Goal: a maximum zone-centre phonon frequency without LO shift of 802.56 cm⁻¹ ± 20.00 cm⁻¹ among 12 crystals of space group P4_2/mnm. Candidates are calculated one by one (PBEsol, VASP 6.6.1). Known mean nearest-neighbour distances of the candidates, from earlier calculations:

```
candidate  mean nearest-neighbour distance (Å)
WSe2                                     2.478
WO2                                      1.968
ZrO2                                     2.098
AlN                                      1.867
Ta2ZnO6                                  1.993
TiO2                                     1.944
GaN                                      1.916
MgTe                                     2.773
SiO2                                     1.768
WS2                                      2.356
MgSb2O6                                  2.002
BaO                                      2.545
```

Guide: for crystals of space group P4_2/mnm, earlier results show a lower maximum zone-centre phonon frequency without LO shift mostly where the mean nearest-neighbour distance is larger. Start with GaN: 728.41 cm⁻¹. Below the target, so a smaller mean nearest-neighbour distance is needed: SiO2, at 1.768 Å, gives 925.95 cm⁻¹. A straight line through the last two results puts the target at a mean nearest-neighbour distance of about 1.860 Å. Nearest among those left is AlN (1.867 Å), which gives 806.10 cm⁻¹. This crystal is therefore the answer, found after three runs.